Which of 13 crystals that contain zirconium has a formation energy of −3.6506 eV/atom, within 0.1000 eV/atom? To answer this, I calculated the formation energy of one candidate after another with LDA in the unnamed code.

I used the already known mean atomic masses of the candidates, collected in the following table.

```
candidate           structure  mean atomic mass (u)
ZrNbSiN                   R3m                 56.56
Zr2InAg                  P4mm                101.28
PbZrO3       cubic perovskite                 69.28
ZrRuSiN                   R3m                 58.60
Zr5Si2C3                 R-3m                 54.83
CaZrF6                  Fm-3m                 30.66
CaZr2PbO6              P4/mmm                 52.57
ZrHfAs3Se                P4mm                 95.58
ZrTiSiN                   R3m                 45.30
Zr2Si3Sn2C3               R3m                 54.02
ZrVSiN                    R3m                 46.06
ZrHfO4                 P2_1/c                 55.62
Zr6C5N                   C2/m                 51.78
```

In earlier results for crystals that contain zirconium, the ones whose mean atomic mass is higher mostly have a formation energy that is higher. This trend, which I apply only within crystals that contain zirconium, guided the choice.

1. For the first candidate, ZrRuSiN, the calculation gives −0.6020 eV/atom.
2. Since the result exceeds the target, the next candidate has a lower mean atomic mass. I took CaZrF6 (30.66 u) and obtained −4.0300 eV/atom.
3. To raise the result, I turned to ZrVSiN, which has a higher mean atomic mass of 46.06 u. Its result is −1.0352 eV/atom.
4. Because this is too high, I picked ZrTiSiN next, with a lower mean atomic mass (45.30 u). The calculation yields −1.3048 eV/atom.

The closest value I obtained was −4.0300 eV/atom, for CaZrF6. Taken together with the rule used to guide the search, the results so far place the mean atomic mass of the wanted crystal between 30.66 u and 45.30 u. Because none of the remaining untried candidates lies in that window, the search ends here without a match.